### Screening of crystals of space group P-3m1 for a target formation energy

From 10 crystals of space group P-3m1, a crystal with a formation energy of -0.35 eV/atom, within 0.04 eV/atom, was sought. Each candidate was calculated individually with LDA in VASP.

The table below gives the mean nearest-neighbour distance for each candidate, as obtained in previous calculations.

| candidate | mean nearest-neighbour distance (Å) |
|---|---|
| Sc2BN3 | 2.052 |
| Co2NiSi6 | 2.274 |
| Al3Co2 | 2.381 |
| Al2PdGe2 | 2.591 |
| Co2PdSi6 | 2.278 |
| Ti2NbVCr2N6 | 2.053 |
| Al2TeSe | 2.536 |
| LaLu2YO6 | 2.178 |
| Co2PtSi6 | 2.281 |
| NbMoN2 | 2.160 |

Earlier results for crystals of space group P-3m1 had shown a tendency for those with a larger mean nearest-neighbour distance to have a higher formation energy as well, and the search made use of this.

1. For NbMoN2, the first crystal calculated, the result was -1.06 eV/atom.
2. The next candidate, Co2PtSi6, was chosen for its larger mean nearest-neighbour distance of 2.281 Å, because the previous value was too low. It gave -0.58 eV/atom.
3. From the last two results, a straight line indicated a mean nearest-neighbour distance of about 2.339 Å. Of the crystals not yet calculated, Al3Co2 (2.381 Å) was closest and gave -0.52 eV/atom.
4. The value was below the target. A crystal with a larger mean nearest-neighbour distance, Al2TeSe at 2.536 Å, was calculated next and yielded -0.47 eV/atom.
5. Since the value fell short of the target, the next candidate had a larger mean nearest-neighbour distance. This was Al2PdGe2 (2.591 Å), which gave -0.14 eV/atom.

The search ended without a match. From the results obtained and the rule that guided the search, the mean nearest-neighbour distance of the wanted crystal was expected to lie between 2.536 Å and 2.591 Å, but none of the untried candidates fell in that range. The closest result was that of Al2TeSe, at -0.47 eV/atom.